The question addressed was which of 12 crystals of space group R-3m would have a minimum direct gap of 5.035 eV with a tolerance of 0.200 eV. Calculations with SCAN+rVV10 in VASP 6.6.1 were performed on one candidate at a time. Previously calculated values of the volume per atom for the candidates were as follows.

<table>
<tr><th>candidate</th><th>volume per atom (Å³)</th></tr>
<tr><td>Bi2Te3</td><td>34.236</td></tr>
<tr><td>AlAgS2</td><td>19.248</td></tr>
<tr><td>AlAgSe2</td><td>22.720</td></tr>
<tr><td>YAgO2</td><td>16.286</td></tr>
<tr><td>AlAgO2</td><td>10.865</td></tr>
<tr><td>Sn2SeS3</td><td>24.141</td></tr>
<tr><td>BaCN2</td><td>20.130</td></tr>
<tr><td>MgCN2</td><td>10.636</td></tr>
<tr><td>HfSe2</td><td>25.692</td></tr>
<tr><td>NaYO2</td><td>13.549</td></tr>
<tr><td>YAuO2</td><td>16.303</td></tr>
<tr><td>LaCuO2</td><td>17.845</td></tr>
</table>

Among crystals of space group R-3m, a larger volume per atom had been found mostly to go with a smaller minimum direct gap in earlier results. The search made use of this trend.

The first calculation, for Bi2Te3, yielded 0.267 eV.

The value lay below the target, so the search moved to a smaller volume per atom. For NaYO2, with 13.549 Å³, the calculation gave 5.203 eV.

This crystal matched the target of 5.035 eV, and the search ended after two runs.